Sought is the biaxial strain in its plane that brings the electron affinity of MgCdH4O4 (single layer) to 1.94 eV, to within 0.01 eV, as calculated with LDA in GPAW. The crystal structures were relaxed beforehand with another method, r2SCAN. The setting must be one of 0, +1, +2 and +4 %, as no other runs are possible.

A first calculation at 0 % yields 1.85 eV. Result of the first run: too low, at an extreme setting. That leaves the settings on one side only. Next: +2 %, which gives 1.94 eV. Since this lies within the tolerance of the target value, no further runs are needed.